## Locating the pressure at which MoSeS (Cm) reached the desired band gap

The search concerned MoSeS (Cm): at which pressure would its band gap be 0.549 eV, within 0.006 eV? It was carried out with LDA in SIESTA 5.4.2. The atomic positions and cells had been relaxed with PBE+D3(BJ) before the present calculations were made. Calculations could be performed at 0, 0.5, 1, 1.5 and 2 GPa, and at these settings alone.

Starting at 0 GPa, the calculation gave 0.649 eV. The first run used the extreme setting at one end of the available range, and its value was already too high. Only settings on one side of it could therefore bring the value down, and the next run used 0.5 GPa, which gave 0.613 eV.

A linear estimate from the last two runs placed the target near 1.39 GPa. The run was made at the nearest available setting, 1.5 GPa, and gave 0.550 eV. The result was therefore close enough to the target of 0.549 eV, and no further runs were made.